# Finding the pressure that gives NbPbNO2 (P4/mmm) the wanted mean nearest-neighbour distance

This search concerns NbPbNO2 (P4/mmm). We want the pressure at which its mean nearest-neighbour distance is 2.174 Å, within 0.002 Å. All runs use PBEsol in CP2K 2026.2. You can run the calculation at 0, 3, 6 and 12 GPa, but at no other setting.

The first run is at 12 GPa. It gives 2.157 Å.

With 6 GPa we get 2.175 Å. We chose this setting because the last value was too low and pressure usually brings the atoms closer together. That meets the target of 2.174 Å. No more runs are needed.